Using VASP with PBEsol, runs for Ca2Cu6P5 (I4/mmm) at different values of biaxial strain in the (001) plane are made until the density comes within 0.01 g/cm³ of 5.42 g/cm³. We can run at -2.4, -1.6, -0.8 and 0 %, with nothing in between.

A first run is made at 0 % and gives 5.38 g/cm³. Result too low at this point. It is known that stretching a crystal usually lowers its density. Following that, -0.8 % was tried and gave 5.42 g/cm³. Close enough to 5.42 g/cm³. Done after two runs.